**Screening crystals that contain zirconium for a given minimum direct gap**

Which of 12 crystals that contain zirconium has a minimum direct gap of 3.5 eV, within 0.2 eV? To answer this, I calculated the minimum direct gap of one candidate after another with HSE06 in VASP.

Each candidate's mean nearest-neighbour distance was already available from earlier calculations. I list them here.

| candidate | structure | mean nearest-neighbour distance (Å) |
|---|---|---|
| SrZrN2 | R-3m | 2.36 |
| ZrTi2SiO8 | Cmmm | 1.88 |
| ZrTeO | P4/nmm | 2.47 |
| ZrO2 | Pbcn | 2.05 |
| ZrTiO4 | I-4m2 | 1.98 |
| Zr2HfSiC4 | P3m1 | 2.07 |
| Ca2ZrO4 | I4/mmm | 2.09 |
| ZrO2 | I4_1/amd | 2.07 |
| ZrGe2SnO6 | P4/mmm | 2.17 |
| ZrSnPb2O6 | P4/mmm | 2.21 |
| Zr2SiGeO8 | I-4m2 | 1.76 |
| MgZrN2 | R-3m | 2.23 |

Among crystals that contain zirconium, a larger mean nearest-neighbour distance has mostly gone with a smaller minimum direct gap in earlier results, and I chose candidates accordingly.

Starting with ZrTiO4, I obtain 4.1 eV. The value is above the target. Moving to a larger mean nearest-neighbour distance, I calculated ZrO2 (Pbcn), whose mean nearest-neighbour distance is 2.05 Å, and found 6.0 eV. The result for ZrO2 (Pbcn) moved away from the target, contrary to the rule of thumb, so the mean nearest-neighbour distance is clearly not the only factor. I continued the search from here. To bring the result down, I turned to SrZrN2, which has a larger mean nearest-neighbour distance of 2.36 Å. Its result is 1.7 eV. A straight line through the last two results puts the target at a mean nearest-neighbour distance of about 2.23 Å. Of the remaining candidates, MgZrN2 comes nearest (2.23 Å), and it gives 3.2 eV. Linearly, the last two results suggest a mean nearest-neighbour distance of roughly 2.20 Å. The nearest remaining candidate, ZrSnPb2O6 (2.21 Å), gives 3.6 eV. This crystal is therefore the one I was looking for.